The aim is a volume per atom of 27.6 Å³ for Cs2RbF3 (I4/mmm), with a tolerance of 0.1 Å³. The required biaxial strain in the (110) plane is located by a series of MACE-MPA-0 calculations in MACE. The settings considered here are restricted to -1.2, 0, +1.2 and +2.4 %.

The search is begun at 0 %, where 26.7 Å³ is found.
It is known that stretching a crystal usually gives it more volume. With the current value too low, the calculation was therefore repeated at +1.2 %, which yielded 27.2 Å³.
A linear estimate from the last two runs places the target near +2.2 %. The closest setting available is +2.4 %, and it yields 27.6 Å³.
This lies within the tolerance, and the search was concluded after three runs.

The following table gathers every run reported here, in order of execution.

```
strain (%)  volume per atom (Å³)
0                           26.7
1.2                         27.2
2.4                         27.6
```